Among 13 films that contain oxygen, an ionisation energy of 5.7 eV (tolerance 0.2 eV) is sought. Each candidate is calculated in turn with HSE03 using the unnamed code. The crystal structures had been relaxed beforehand with PBE. From earlier calculations, the band gap values are as follows.

```
candidate        crystal structure                    film  band gap (eV)
CO2(100)                  P4_12_12                  10.2 Å           6.93
SrTiO3(100)                 I4/mcm                   5.6 Å           4.40
MgZn3O4(11-20)                R-3m                   6.1 Å           1.74
TiNiO3(0001)                   R-3                   9.2 Å           3.39
SrZn2CdO4(110)                   –  9 Å, Sr at the surface           0.90
Ba2MnO3(001)                  C2/c                  19.0 Å           1.70
TiWO5(100)                  Pmn2_1                   5.7 Å           2.89
V2Tl4O7(10-10)               P-3m1                  15.8 Å           3.36
ScTaO4(010)                   C2/c                  16.2 Å           4.89
Sr2ZrSnO6(100)              P4/mbm                   8.7 Å           3.46
NaNbO3(10-11)                  R-3                  17.9 Å           5.09
CaZn2CdO4(110)                   –  9 Å, Ca at the surface           1.40
ZnAlInO4(11-20)                R3m                   8.2 Å           2.91
```

For films that contain oxygen, previous results link a larger band gap to a higher ionisation energy in most cases, which informs the next choice.

Run 1 is NaNbO3(10-11). Its ionisation energy is 7.5 eV.

To bring the value down, Sr2ZrSnO6(100) is taken next, with a smaller band gap of 3.46 eV. It gives 6.8 eV.

Linear estimate: band gap about 0.90 eV. Nearest remaining candidate: SrZn2CdO4(110), at 0.90 eV. Result: 2.9 eV.

The straight line through the last two results reaches the target at a band gap of about 2.74 eV, and TiWO5(100) (2.89 eV) is closest among those left. It gives 8.0 eV.

Joining the last two results by a straight line, the target corresponds to a band gap near 1.99 eV. Next is MgZn3O4(11-20), at 1.74 eV, giving 5.8 eV.

This crystal meets the criterion, so no further candidates are checked.